## Which strain along [100] under uniaxial stress gives Si2GeSnO8 (C2) the transverse strain I wanted

I wanted to find the strain along [100] under uniaxial stress at which Si2GeSnO8 (C2) has a transverse strain of 0.31 %, give or take 0.03 %, and used SevenNet-l3i5 in SevenNet to get there. Runs are only possible at -2, -1, +1 and +2 %, so I'll stick to those.

I started at +1 % and got −0.14 %. At this point the value is too low. Since a crystal that is stretched in one direction usually shrinks across it, I moved to −1 %, which gave 0.15 %. Fitting a straight line to the last two points puts the target near −2.1 %, so I ran the closest available setting, −2 %, and got 0.32 %. This is close enough to 0.31 %, so no further runs were needed.